# Matching the Young's modulus of RbF (rock salt) to a goal through the share of F replaced by Br

The question here is at which share of F replaced by Br the Young's modulus of RbF (rock salt) reaches 38 GPa, within 1 GPa. We answer it with PBEsol calculations in VASP. The available settings are limited to 0, 25, 75 and 100 %.

The first calculation is done at 100 %. It comes out at 18 GPa.

The first run already used a setting at one end of the range, and its result came out too low. That leaves only the settings on one side, so the next run uses 75 %, which gives 20 GPa.

That moved toward the target without reaching it. The next run is further on, at 25 %, and gives 27 GPa.

The step was in the right direction, so we keep going and run at 0 %. The result is 38 GPa.

This lies within the tolerance around the target of 38 GPa, and the search stops after four runs.